Finding the biaxial strain in the (100) plane that gives Ni4B3 (C2/c) the wanted volume per atom

I want to know at which biaxial strain in the (100) plane the volume per atom of Ni4B3 (C2/c) comes to 8.43 Å³, within 0.02 Å³. To find out, I run CHGNet 0.3.0 calculations in the chgnet package. For this question, I am limited to -2, -1, 0, +1 and +2 %.

I start with a run at -2 % and obtain 8.36 Å³. My result is too low at this point. Since stretching a crystal usually gives it more volume, the next setting should be -1 %. It gives 8.43 Å³. That is close enough to the target of 8.43 Å³, and I stop after two runs.